The question is which biaxial strain in its plane brings the band gap of NbIBrO (single layer) to 2.382 eV, within 0.005 eV. Calculations with PBE0@PBE in GPAW answer it. The geometries are PBEsol-relaxed. The available settings are -0.75, 0, +0.75 and +1.5 %. No others can be run.

The search starts at 0 %. The result is 2.305 eV. The value falls short of the target. One run cannot show which way to go. A second run at +0.75 % gives 2.331 eV. The last step went the right way, but not far enough. The next run goes further, to +1.5 %. It gives 2.380 eV. This is within the tolerance. The search ends.